Which biaxial strain in the (0001) plane gives NbS (NiAs type) the mean nearest-neighbour distance I wanted

Here the goal is a mean nearest-neighbour distance of 2.5049 Å for NbS (NiAs type), to within 0.0010 Å, by adjusting the biaxial strain in the (0001) plane. I did the calculations with PBEsol in Quantum ESPRESSO 7.5. My runs are limited to 0, +1, +2 and +3 %, with nothing in between.

My first run was at 0 %, which gives 2.4989 Å. The result so far is too low, and stretching a crystal usually moves its atoms apart. That points to +2 %, and the run there gave 2.5109 Å. Linearly, the last two runs point to about +1.0 %. I used +1 %, the nearest available setting, which comes out at 2.5046 Å. This is close enough to 2.5049 Å, so no further runs were needed.